**Which of the crystals that contain cadmium has the wanted volume per atom?**

Among 13 crystals that contain cadmium, we want one whose volume per atom is 17.1 Å³, within 0.8 Å³. The volume per atom comes from r2SCAN+rVV10 calculations in VASP 6.6.1, one crystal at a time.

We already know the mean atomic mass of all candidates. The table gives it.

```
candidate                   mean atomic mass (u)
CdPt3 (Cu3Au type)                        174.41
ZnCd2Te3 (I-4m2)                          112.17
CdSn5O6 (Cm)                               66.83
CdSnO2 (P4/nmm)                            65.78
CdHgI4 (P-4m2)                            136.77
Cd2TeSe (P4/mmm)                          107.85
CsCdCl3 (cubic perovskite)                 70.33
MgCdTe2 (P-4m2)                            97.98
ZnCd3Se2S2 (Cm)                            78.08
SrCdO2 (P4/mmm)                            58.01
ZnCdPb2O4 (P4mm)                           82.02
ZnCdCuO3 (P4mm)                            48.22
CdMoTeO6 (P-42_1m)                         47.99
```

We use a trend from earlier results. In crystals that contain cadmium, a higher mean atomic mass usually comes with a larger volume per atom.

First we calculate MgCdTe2. Its volume per atom is 34.0 Å³. This is too high. So we pick a crystal with a lower mean atomic mass: CdMoTeO6, with 47.99 u. It gives 13.8 Å³. A straight line through the last two results reaches the target at a mean atomic mass of about 56.16 u. The nearest remaining candidate is SrCdO2, with 58.01 u. We get 15.6 Å³. A linear estimate from the last two results gives a mean atomic mass of about 66.36 u. Among the crystals left, CdSn5O6 is nearest, at 66.83 u. It gives 16.9 Å³. So this crystal is the one we wanted. We stop.